The question here is which pressure brings the maximum zone-centre phonon frequency without LO shift of ZnHgS2 (P3m1) to 340 cm⁻¹, within 1 cm⁻¹. I ran PBEsol in VASP to find it. The available runs cover 0, 1, 2 and 3 GPa and nothing in between.

The first run, at 3 GPa, gives 347 cm⁻¹.

My first run used a setting at one end of the available range, and the value came out too high. That left only the settings on one side. I ran 2 GPa next, and it gave 340 cm⁻¹.

This lies close enough to the target of 340 cm⁻¹, and I stopped after two runs.